At what biaxial strain in the (10-10) plane does the Fermi velocity of MoP (WC type) come to 6.22 ×10⁵ m/s, within 0.02 ×10⁵ m/s? Calculations with r2SCAN in the unnamed plane-wave code answer this. The available settings are limited to 0, +1.5, +3 and +4.5 %.

Starting at 0 %, the result is 6.42 ×10⁵ m/s. The first run already used a setting at one end of the range, and its result came out too high. That leaves only the settings on one side, so the next run uses +3 %, which gives 6.22 ×10⁵ m/s. This is close enough to the target, and no further runs are needed.